Which biaxial strain in the (001) plane gives TaNbO5 (Pm) the wanted strain normal to the plane

I looked for the biaxial strain in the (001) plane that gives TaNbO5 (Pm) a strain normal to the plane of -1.03 %, allowing 0.10 % either way. The calculations use PET-OMAD-S in UPET 0.3.1. The available runs cover -1.6, -0.8, +0.8 and +1.6 % and nothing in between.

At -0.8 % the result is 0.55 %. At this point the value was too high, and it is known that a crystal that is stretched in a plane usually gets thinner across it. Following that, I tried +1.6 %, which gave -1.02 %. This result meets the target within the tolerance, and two runs were enough.